Using VASP at the PBEsol level, we calculate the work function of 14 films with (110) faces that contain platinum one at a time until a value of 5.35 eV, within 0.07 eV, is found. For each candidate, the mean nearest-neighbour distance is already available from earlier calculations and is reported below.

\begin{tabular}{lrrr}
\hline
candidate & crystal structure & film & mean nearest-neighbour distance (Å) \\
\hline
LiCdPt2Pb2(110) & – & 9 Å, Li at the surface & 2.72 \\
ZrPtSi(110) & half-Heusler & 6.4 Å & 2.53 \\
NiPtSi2(110) & P4mm & 9.2 Å & 2.34 \\
LaPtGe(110) & I4\_1md & 7.5 Å & 2.64 \\
Cu2AgPt(110) & Pmm2 & 8.8 Å & 2.58 \\
GaInPt(110) & half-Heusler & 6.5 Å & 2.62 \\
NiPt2RuSi4(110) & – & 9 Å, Ru at the surface & 2.35 \\
Al5Ni7Pt2(110) & – & 14 Å, Pt at the surface & 2.43 \\
CePt(110) & Cmcm & 3.6 Å & 2.71 \\
NiCu2Pt(110) & Pmm2 & 6.3 Å & 2.51 \\
AlPt2Si(110) & – & 9 Å, Si at the surface & 2.57 \\
CoNi2Pt3(110) & P4/mmm & 3.8 Å & 2.50 \\
LiMg2Pt(110) & Heusler & 11.3 Å & 2.70 \\
NiPt(110) & P4/mmm & 5.7 Å & 2.56 \\
\hline
\end{tabular}

Earlier results for films with (110) faces that contain platinum indicate that those with a larger mean nearest-neighbour distance mostly have a smaller work function, and this trend guides the choice of candidates.

For the first candidate, LiMg2Pt(110), the calculated work function is 3.87 eV. Since the result lies below the target, the next candidate should have a smaller mean nearest-neighbour distance. The choice is CoNi2Pt3(110) (2.50 Å), giving 5.48 eV. Joining the two most recent results with a straight line indicates a mean nearest-neighbour distance of roughly 2.52 Å. ZrPtSi(110), at 2.53 Å, is the closest remaining choice and returns 3.96 eV. The last two results, joined by a straight line, point to a mean nearest-neighbour distance of about 2.50 Å. Among the candidates left, NiCu2Pt(110) is nearest, with 2.51 Å, and gives 5.32 eV. The target is reproduced within the tolerance, and this crystal is accordingly selected.